Among 10 films that contain gallium, one is sought whose ionisation energy equals 4.805 eV within 0.040 eV. The candidates are calculated one after the other with PBEsol in VASP.

Earlier calculations give the following values of band gap for the candidates.

| candidate | crystal structure | film | band gap (eV) |
|---|---|---|---|
| Al2GaP2N(010) | – | 12 Å, N at the surface | 0.8 |
| AlGaSi2O7(001) | – | 9 Å, Ga at the surface | 4.0 |
| GaCuO2(100) | Pna2_1 | 13.3 Å | 0.2 |
| Sc5GaN6(010) | C2/m | 9.4 Å | 0.8 |
| Ga2AsP(110) | – | 8 Å, As at the surface | 0.9 |
| Ga3SbAs2(100) | Imm2 | 4.1 Å | 1.2 |
| Ga3In2As3P2(010) | Imm2 | 8.1 Å | 0.8 |
| Al2GaInP4(010) | Cm | 9.8 Å | 1.0 |
| Ga5Sb4As(010) | Cm | 4.3 Å | 1.0 |
| ScAl2Ga3N6(10-10) | P31m | 4.8 Å | 1.7 |

Earlier results for films that contain gallium show that those with a larger band gap mostly have a higher ionisation energy. This guides the choice of candidates. The search begins with Ga2AsP(110). Its ionisation energy is calculated to be 4.993 eV. The result lies above the target. The next choice is therefore Al2GaP2N(010), whose band gap of 0.8 eV is smaller. Its result is 4.783 eV. This lies within the tolerance, and the crystal is accordingly the one sought.